The aim here is to find the biaxial strain in its plane at which InSiTe3 (single layer) has an ionisation energy of 5.45 eV, within 0.02 eV. The ionisation energy was calculated with HSE06 in VASP 6.6.1. The setting can take only the values -3, -1.5, 0, +1.5 and +3 %, and no other values were available for the calculations.

The first run, at -1.5 %, gives 5.60 eV. The result is too high, but with only one point the direction of change is unknown. A second run at +1.5 % gives 5.81 eV. A straight line through the last two runs reaches the target at about -3.6 %. The nearest available setting is -3 %, which gives 5.44 eV. This is within the tolerance of the target, and the search ends here.

To make the procedure easier to follow, the runs described above are listed here in the order they were made.

| strain (%) | ionisation energy (eV) |
|---|---|
| -1.5 | 5.60 |
| 1.5 | 5.81 |
| -3 | 5.44 |